# A target density among crystals of space group P3m1

Using PET-OMAD-S in UPET, the density is calculated candidate by candidate until one of the 12 crystals of space group P3m1 comes within 0.200 g/cm³ of 3.294 g/cm³.

Already available for all candidates is the mean atomic mass, given in this table.

```
candidate   mean atomic mass (u)
Ti2Ta2CN                   80.61
Al3GaP2N2                  30.08
Al6PN5                     21.91
InAuSe2                   117.43
AlGa2Sb2As                 80.81
HfSi4C5                    35.09
GaB2SbP2                   45.84
VWSi2C4                    42.37
Zn8SeS7                    51.65
Zn4Te3Se                   90.41
Pd4TeSe7                   92.17
MgZnO2                     30.42
```

Within crystals of space group P3m1, earlier results point to a higher density for those with a higher mean atomic mass, in most cases. This serves as a guide in the search. For VWSi2C4, the first candidate, the result is 6.322 g/cm³. Since the value is above the target, a candidate with a lower mean atomic mass is chosen: Al6PN5, at 21.91 u. Its result is 3.104 g/cm³. This crystal is the one that was looked for, found after two runs.